### Tuning the density of NbMo (Cmmm) by pressure

This section determines, by calculation with PBE in GPAW, the pressure that gives NbMo (Cmmm) a density of 10.0 g/cm³ to within 0.1 g/cm³. At settings other than 0, 4, 8 and 16 GPa, no runs could be done.

A first run is made at 4 GPa. It gives 9.5 g/cm³. It is known that pressure raises the density. With the current value too low, the search therefore moves to 8 GPa, where the result is 9.7 g/cm³.

A linear estimate from the last two results places the target near 14.0 GPa. The run is made at 16 GPa, the closest available setting, and yields 10.0 g/cm³. Since this value satisfies the tolerance, the search terminates after three runs.